Finding the biaxial strain in the (110) plane at which LiInO (P4/mmm) reaches a chosen strain normal to the plane

Our question concerns LiInO (P4/mmm): what biaxial strain in the (110) plane brings its strain normal to the plane to -0.922 %, give or take 0.200 %? To find out, we run LDA calculations in VASP 6.6.1. You are limited to the settings -1.6, -0.8, +0.8 and +1.6 %, and no runs can be made at values in between.

We begin with a run at +1.6 %, which gives -1.658 %. Since the value is too low and a crystal that is stretched in a plane usually gets thinner across it, there is no need to test settings on the other side. The next run, at +0.8 %, produces -0.824 %. This lies within the tolerance of the target, so the search ends here. For an exact value of -0.922 %, interpolation between the runs gives a setting of about +0.894 %.